For LaAlO3 (cubic perovskite), the biaxial strain in the (111) plane is varied until the volume per atom equals 11.932 Å³ within 0.040 Å³. Each run uses PBE in GPAW. Runs are possible only at the following settings: 0, +1.5, +3 and +4.5 %.

Run 1 is made at +3 %. Result: 11.665 Å³.

The current value is too low. Since stretching a crystal usually gives it more volume, the next run moves to +4.5 %, which gives 11.935 Å³. This is within the tolerance of the target, and the search stops after two runs.